The aim is to find the pressure that brings the volume per atom of HfS2 (CdI2 type) to 20.3 Å³, with a tolerance of 0.2 Å³. Runs were done with HSE06+D3 in VASP. It should be kept in mind that calculations are possible at 0, 2, 4 and 8 GPa and at no other settings.

A first calculation was made at 0 GPa, giving 22.7 Å³. The value so far is too high. Since pressure lowers the volume per atom, the next run uses 2 GPa, which gives 21.2 Å³.

The linear estimate based on the last two points is about 3.2 GPa. Since 4 GPa is the nearest setting that can be used, it was run next and yields 20.4 Å³. That lies within the tolerance, and no further runs were needed.